The following runs, performed with r2SCAN+rVV10 in VASP 6.6.1, seek the strain along [001] under uniaxial stress that brings the density of SnSe (Cmcm) to 6.21 g/cm³, with a tolerance of 0.01 g/cm³. Calculations are available only at the following settings: -1, 0, +1 and +2 %.

Starting at 0 %, the value obtained is 6.18 g/cm³. So far the result is too low. It is known that stretching a crystal usually lowers its density. The search therefore moves to -1 %, which yields 6.21 g/cm³. This value meets the target of 6.21 g/cm³ within the tolerance, which concludes the search.